The target was a mean nearest-neighbour distance of 2.1179 Å for Mn3Co2O5 (R-3m), with a tolerance of 0.0030 Å, and the setting to find was the biaxial strain in the (11-20) plane. All runs used PBE in VASP. I was limited to runs at -2.25, -1.5, -0.75 and 0 %, so no intermediate settings were tried.

Starting at 0 %, I got 2.1515 Å. With the result too high, I used the fact that stretching a crystal usually moves its atoms apart to pick the side of the next step. -0.75 % gave 2.1336 Å. A linear estimate from the previous two points gave about -1.41 %. I ran the nearest available setting, -1.5 %, which gave 2.1167 Å. That was within the tolerance of the target, so the search stopped there.